This section describes a search for the pressure that brings the lattice parameter a of Sr2ZrTiO6 (P4/mmm) to 5.5406 Å, within 0.0070 Å. All runs use rigid-ion Morse in LAMMPS 22 Jul 2025. Runs can be carried out at 0, 5, 10 and 15 GPa only.

A first calculation is carried out at 0 GPa. It gives 5.6740 Å. The present value is too high. As pressure usually shortens the lattice parameters, the appropriate next setting is 10 GPa. The calculation at this setting gives 5.5786 Å.

A linear estimate based on the last two results places the target near 14.0 GPa. The run is made at the closest available setting, 15 GPa, and yields 5.5387 Å. This value agrees with the target of 5.5406 Å within the tolerance, so no further run is required.